# Which of the crystals that contain selenium has the required effective electron mass

We seek, among 9 crystals that contain selenium, a crystal whose effective electron mass is 0.21 mₑ to within 0.01 mₑ. Each candidate is calculated in turn using r2SCAN in VASP. From earlier calculations, the candidates have the following minimum direct gap:

| candidate | structure | minimum direct gap (eV) |
|---|---|---|
| Cd6Te5Se | P31m | 1.10 |
| Cd4Hg2Te4SeS | C2 | 0.45 |
| Zn5Hg2Te6Se | Imm2 | 0.82 |
| Cd4Pb2Se3S3 | P3m1 | 1.67 |
| LiBiSe2 | R-3m | 1.39 |
| Zn5Te4Se | Cm | 1.64 |
| BeCdSeS | Pmm2 | 2.03 |
| YTlSe2 | I4/mcm | 1.86 |
| ZnPb3SeS3 | Pm | 1.78 |

In earlier results for crystals that contain selenium, crystals with a larger minimum direct gap mostly have a larger effective electron mass. This rule, which applies to crystals that contain selenium, directs the search.

The first run concerns Cd4Pb2Se3S3 and gives 0.34 mₑ. The result exceeds the target. We therefore choose LiBiSe2, whose minimum direct gap is smaller (1.39 eV), and obtain 0.21 mₑ. The condition is satisfied, and the search is complete after two runs.